**Reaching a target in-plane stress in ZrNiSn (half-Heusler) by varying the biaxial strain in the (001) plane**

The task is to find the biaxial strain in the (001) plane that brings the in-plane stress of ZrNiSn (half-Heusler) to 5.2 GPa, within 0.6 GPa. Each run is a PBEsol calculation in VASP 6.6.1. Runs are available only at -2, -1, +1 and +2 %.

The search starts at -2 %, which gives -6.3 GPa.

At this point the value is too low. A known fact helps here: more stretching needs more tensile stress. It points the search toward +1 %. The value for +1 % is 2.8 GPa.

Draw a straight line through the last two results. It meets the target near +1.8 %. We run the nearest setting, +2 %, and get 5.3 GPa.

That result is close enough to the target of 5.2 GPa. The search stops here.